# Matching a prescribed effective electron mass within a set of crystals of four elements

One at a time, 15 crystals of four elements are calculated with PBE+D3(BJ) in CP2K until one gives an effective electron mass of 0.228 mₑ within 0.020 mₑ. Crystal structures were relaxed beforehand with PBE.

As a starting point, the table below gives the band gap of each candidate from earlier calculations.

| candidate | band gap (eV) |
|---|---|
| MgZn2Cd3O6 (Cm) | 0.371 |
| LaLuAl2O6 (Pmma) | 4.176 |
| AlGa6InP8 (Pm) | 1.284 |
| Al2GaInSb4 (P-4m2) | 0.307 |
| Ca2MgZn3O6 (R3) | 1.708 |
| SiGe3N4O2 (P1) | 3.100 |
| ZnGa4CdO8 (C2/m) | 0.715 |
| Li6AsPO8 (Pm) | 4.408 |
| Na7AgB4O10 (P1) | 2.689 |
| SiGe2SnO8 (Pmmm) | 1.327 |
| Al3Ga2AsP4 (R3m) | 1.238 |
| Mg2Cd4Se5S (P3m1) | 0.930 |
| Lu4AlGa3O12 (R3) | 3.033 |
| Al2GaAsN2 (P2_1) | 1.992 |
| AlGaIn2O6 (Cm) | 1.577 |

For crystals of four elements, earlier results show that a larger band gap mostly goes with a larger effective electron mass. This trend guides the choice of the next candidate.

We begin with SiGe3N4O2, obtaining 0.371 mₑ.

Since the value is too high, Na7AgB4O10 is tried next, having a smaller band gap of 2.689 eV. It yields 0.556 mₑ.

With Na7AgB4O10, the rule of thumb based on band gap fails, and the result moves away from the target. The search continues. Next is ZnGa4CdO8, whose band gap of 0.715 eV is smaller. Its result is 0.184 mₑ.

The linear estimate for band gap is about 0.948 eV. Of the remaining candidates, Mg2Cd4Se5S (0.930 eV) is nearest and returns 0.112 mₑ.

For Mg2Cd4Se5S, the value departs from the target despite the guidance from band gap. Other factors evidently matter, and the search goes on. A larger band gap is needed, and AlGaIn2O6 (1.577 eV) is calculated next, returning 0.224 mₑ.

The target is met by AlGaIn2O6, with 0.224 mₑ, after five runs.